Using PBEsol in GPAW 26.7.0, we will calculate the minimum direct gap of 13 crystals that contain magnesium one by one until we find one at 1.84 eV, allowing a deviation of 0.10 eV.

From earlier calculations we already know the mean nearest-neighbour distance of each candidate. The table lists them.

| candidate | structure | mean nearest-neighbour distance (Å) |
|---|---|---|
| Mg2CdGe3O6 | Cm | 1.9495 |
| CsMg4P3 | P4/mmm | 2.7101 |
| Mg4Ta2O9 | P-3c1 | 1.9696 |
| Mg2CdO3 | I4/mmm | 2.1134 |
| MgSc4ZnS8 | F-43m | 2.4294 |
| Mg4Se3S | Cm | 2.5109 |
| Mg4Te3S | P-4m2 | 2.6695 |
| MgCd3Se2S2 | Amm2 | 2.5217 |
| MgCd2HgSe4 | I-42m | 2.5971 |
| MgCd3Te2Se2 | Pm | 2.6541 |
| Mg2SbCl | R3m | 2.6296 |
| Mg5PbSe3S3 | Cm | 2.5007 |
| MgH2 | rutile | 1.9233 |

What do earlier results for crystals that contain magnesium tell us? Mostly, a larger mean nearest-neighbour distance goes together with a smaller minimum direct gap, and we will let this guide the choice.

1. First on the list is Mg5PbSe3S3, which gives a minimum direct gap of 2.48 eV.
2. Because the result is too high, we choose Mg4Te3S, whose mean nearest-neighbour distance of 2.6695 Å is larger. Its result is 2.07 eV.
3. The value lies above the target. A crystal with a larger mean nearest-neighbour distance is therefore next: CsMg4P3, whose mean nearest-neighbour distance is 2.7101 Å. It gives 1.32 eV.

So far the search has not found a match. From the results and the rule that guided the search, the crystal we want should have a mean nearest-neighbour distance between 2.6695 Å and 2.7101 Å, yet none of the remaining candidates falls in that range. The closest result came from Mg4Te3S, with 2.07 eV.